Task: find the pressure that brings the band gap of LiZnN (half-Heusler) to 1.222 eV (tolerance 0.020 eV). Method: r2SCAN, program: VASP 6.6.1. Only the following settings are available for calculation: 0, 5, 10 and 15 GPa.

Starting at 0 GPa gives 1.065 eV. The first run lies at a limit of the range, and its result is too low. Only one direction is left. The run at 5 GPa gives 1.236 eV. This meets the target 1.222 eV within the tolerance. The search ends, having taken two runs.